Task: find which of 9 germanium vacancies has a defect formation energy of 10.301 eV within 0.300 eV, calculating the defect formation energy with PBE in the unnamed code for one candidate at a time.

Each candidate's outward shift of the neighbours, taken from earlier calculations, is listed below.

| candidate | crystal structure | defect | mean outward shift of neighbours (Å) |
|---|---|---|---|
| Si3GeO8 | P2/m | Ge vacancy, cell of 71 atoms | 0.04 |
| TiPdGe | P-62m | Ge vacancy (next to 3 Pd and 6 Ti), cell of 26 atoms | -0.06 |
| W2MoSi4Ge2 | Imm2 | Ge vacancy, cell of 26 atoms | -0.02 |
| Si5Ge3SnC3 | Cm | Ge vacancy (site 2 of 3), cell of 23 atoms | -0.53 |
| Si7Ge4Sn | Cm | Ge vacancy (site 1 of 4), cell of 23 atoms | -0.24 |
| Si5Ge4Sn | Imm2 | Ge vacancy (next to 2 Ge and 2 Si), cell of 49 atoms | -0.39 |
| HfGeO4 | Cmmm | Ge vacancy, cell of 47 atoms | 0.27 |
| CaGe2O5 | P-1 | Ge vacancy (site 3 of 3), cell of 31 atoms | 0.17 |
| Pt4SiGe | Cmmm | Ge vacancy, cell of 23 atoms | -0.09 |

In earlier results for germanium vacancies, outward shifts of the neighbours and defect formation energies mostly rise together, a larger outward shift of the neighbours going with a higher defect formation energy. This guides the choice.

1. The first candidate is the Ge vacancy in CaGe2O5, with a defect formation energy of 10.807 eV.
2. Too high. Next is the Ge vacancy in Si3GeO8, whose outward shift of the neighbours is smaller (0.04 Å). Result: 10.197 eV.

So this crystal is the one sought.